Screening films that contain cobalt for a target density of states near the Fermi level

This search targets a density of states near the Fermi level of 0.50 states/eV per atom, within 0.04 states/eV per atom, among 16 films that contain cobalt. Each candidate is calculated separately with PBEsol in VASP.

The table lists the mean nearest-neighbour distance for every candidate, taken from previous calculations.

| candidate | crystal structure | film | mean nearest-neighbour distance (Å) |
|---|---|---|---|
| ThCo2As2(100) | – | 8 Å, Co at the surface | 2.414 |
| LiCoAs(001) | P4/nmm | 6.1 Å | 2.437 |
| CoSb2O6(100) | P4_2/mnm | 9.3 Å | 1.969 |
| Fe2Co3(0001) | – | 10 Å, Fe at the surface | 2.435 |
| TaCo3(0001) | – | 10 Å, Co at the surface | 2.483 |
| CoP(100) | Pnma | 7.5 Å | 2.179 |
| AlFeCo2(110) | Heusler | 8.0 Å | 2.377 |
| CoPtSiGe(110) | P4mm | 9.3 Å | 2.353 |
| CoCu(100) | C2/m | 12.1 Å | 2.397 |
| CoCuSi4(11-20) | R-3m | 3.8 Å | 2.307 |
| Co2Ni3As10(001) | – | 9 Å, Co at the surface | 2.263 |
| CoNiPt(110) | I4mm | 9.3 Å | 2.429 |
| CoNiB2(110) | Amm2 | 5.2 Å | 1.920 |
| Al4Co3(010) | Cm | 4.1 Å | 2.347 |
| CoCuAg2(100) | Ama2 | 4.3 Å | 2.491 |
| Al2CoCu(100) | Pmn2_1 | 4.1 Å | 2.387 |

Among films that contain cobalt, previous calculations indicate that those with a larger mean nearest-neighbour distance tend to have a higher density of states near the Fermi level. The search uses this trend.

Starting with CoNiPt(110), we obtain a density of states near the Fermi level of 1.27 states/eV per atom.

To lower the result, the search moves to a smaller mean nearest-neighbour distance with CoSb2O6(100) (1.969 Å), which gives 0.25 states/eV per atom.

Too low: the next candidate needs a larger mean nearest-neighbour distance. CoP(100), at 2.179 Å, yields 0.64 states/eV per atom.

The search ends without a match. The results so far and the guiding rule place the wanted crystal at a mean nearest-neighbour distance between 1.969 Å and 2.179 Å, yet no untried candidate lies in that interval. The closest result, 0.64 states/eV per atom, belongs to CoP(100).